### Controlling the effective hole mass of ZrTi3O8 (Cmmm) by shear strain between [100] and [010]

At what shear strain between [100] and [010] does the effective hole mass of ZrTi3O8 (Cmmm) reach 3.30 mₑ within 0.10 mₑ? Runs with PBE in VASP 6.6.1 settle this. Geometries come from a separate, earlier relaxation with LDA. Calculations are available only at 0, +1.5, +3 and +4.5 %, so the answer must be chosen from these settings.

The search begins at 0 % with a value of 2.49 mₑ.

The value from the first run, made at a limiting setting, falls below the target. The search therefore continues on the only side left, where +3 % gives 2.93 mₑ.

A straight line through the two latest results gives about +5.5 % for the target. The nearest available setting, +4.5 %, yields 3.57 mₑ.

Between the neighbouring settings +3 % and +4.5 % the result crosses 3.30 mₑ, but no available setting lands within the tolerance. The closest is +4.5 %, at 3.57 mₑ. A linear estimate puts the crossing at about +3.9 %.